# Search among crystals that contain tin for a given elastic constant C13

Which of 9 crystals that contain tin has an elastic constant C13 of 30 GPa, within 1 GPa? Candidates are calculated one at a time with LDA in CP2K.

The mean nearest-neighbour distance of every candidate is known from earlier calculations and is listed below.

| candidate | structure | mean nearest-neighbour distance (Å) |
|---|---|---|
| SnSe2 | P6_3mc | 2.701 |
| La2SnPbO6 | R-3 | 2.154 |
| Sn2TeSeS2 | P3m1 | 2.678 |
| SnS2 | P6_3mc | 2.556 |
| SnSe2 | CdI2 type | 2.700 |
| SnPb2SeS2 | I4/mmm | 2.887 |
| Zn2Sn2TeSe3 | P4/mmm | 2.819 |
| Cs2HgSnTe4 | I-42m | 3.013 |
| Sn4Se3S5 | P3m1 | 2.607 |

Earlier results for crystals that contain tin indicate that those with a larger mean nearest-neighbour distance mostly have a lower elastic constant C13, and the search uses this. Starting with La2SnPbO6, the result is 44 GPa. Next, with a larger mean nearest-neighbour distance: Sn4Se3S5 (2.607 Å), giving 17 GPa. Too low. A candidate with a smaller mean nearest-neighbour distance is next, SnS2 (2.556 Å), which gives 18 GPa. After three runs, the search stops with no crystal found. The results and the guiding rule place the required mean nearest-neighbour distance between 2.154 Å and 2.556 Å. None of the remaining candidates lies there, and the nearest value obtained is 18 GPa, for SnS2.